## Choosing a crystal with a set transverse speed of sound from a group of crystals that contain molybdenum

The task was to find which of 12 crystals that contain molybdenum had a transverse speed of sound of 2.732 km/s, within 0.100 km/s. The transverse speed of sound was calculated with PET-OMat-S in UPET for one candidate at a time.

For all candidates, the mean atomic mass was already available, as shown in the table.

| candidate | mean atomic mass (u) |
|---|---|
| Ti2MoCN2 (P3m1) | 38.6 |
| NbCrMo2C2 (P3m1) | 60.1 |
| VMoN2 (P-6m2) | 43.7 |
| Zr3VRuMoSi3 (Pm) | 67.3 |
| AlRu2Mo (Heusler) | 81.3 |
| TaAlW5Mo (R3m) | 152.9 |
| ZnFeCuMo (P4mm) | 70.2 |
| Co6WMo (P4/mmm) | 79.2 |
| Co2NiMo2 (I4/mmm) | 73.7 |
| TiCo4Mo (Pmma) | 63.3 |
| TiNb2MoN4 (P3m1) | 48.2 |
| NiCu2Ru3Mo2 (C222) | 85.1 |

Among crystals that contain molybdenum, a higher mean atomic mass had mostly come with a lower transverse speed of sound in earlier results, so this trend was followed when picking candidates.

The first candidate was Zr3VRuMoSi3, with a calculated transverse speed of sound of 3.478 km/s.

This was too high, so a crystal with a higher mean atomic mass was chosen next: NiCu2Ru3Mo2, whose mean atomic mass was 85.1 u. It gave 2.490 km/s.

A linear estimate from the last two results placed the target at a mean atomic mass of about 80.7 u. The nearest candidate left was AlRu2Mo (81.3 u), which gave 2.767 km/s.

This was the crystal that was being looked for, so the search ended.